The strain along [001] under uniaxial stress at which Ir (fcc) attains a prescribed mean nearest-neighbour distance

At which strain along [001] under uniaxial stress does Ir (fcc) reach a mean nearest-neighbour distance of 2.702 Å, within 0.001 Å? This is answered with r2SCAN calculations in the unnamed code. Only the settings 0, +1.2, +2.4 and +3.6 % are available for calculation.

At 0 %, the first run yields 2.719 Å.

At the starting setting, which lies at one end of the range, the value came out too high. All remaining candidates lie on one side of this setting. Of these, +1.2 % was run next. Its result is 2.710 Å.

The last two runs, joined by a straight line, point to about +2.3 %. The closest available setting, +2.4 %, gives 2.702 Å.

This result matches the target of 2.702 Å within the tolerance. The search ends here, after three runs.